The pressure at which the lattice parameter c of Sn2CO2 (I-4m2) reaches 11.68 Å, within 0.02 Å, was determined by calculations with PBEsol in GPAW 26.7.0. Runs can only be carried out at the following settings: 0, 1.5, 3 and 6 GPa.

The first run, at 0 GPa, gave 11.72 Å. It is known that pressure usually shortens the lattice parameters. With the current value too high, the search was therefore moved to 3 GPa, where 11.51 Å was found. With the target between the results at 0 GPa and 3 GPa, the run at 1.5 GPa, lying between these, was made next and gave 11.61 Å. The target of 11.68 Å could not be met within the tolerance. It falls between the results for 0 GPa and 1.5 GPa, two neighbouring settings, and of these 0 GPa is closer, with 11.72 Å. Interpolating linearly between the two results places the target at about 0.5 GPa.